Target strain normal to the plane of InTe (P-6m2): scan over biaxial strain in the (0001) plane

The question was at which biaxial strain in the (0001) plane the strain normal to the plane of InTe (P-6m2) would come to 1.101 %, with a tolerance of 0.100 %. Calculations with PBE+D4 in CP2K were used to answer it. Calculations were possible only at -1.5, -0.75, +0.75 and +1.5 %, so the search was restricted to these settings.

Starting at +0.75 %, the calculation returned -0.656 %.

The result was too low, and it is known that a crystal that is stretched in a plane usually gets thinner across it. The search therefore moved to -1.5 %, which gave 1.107 %.

This was within the tolerance, and the search ended there.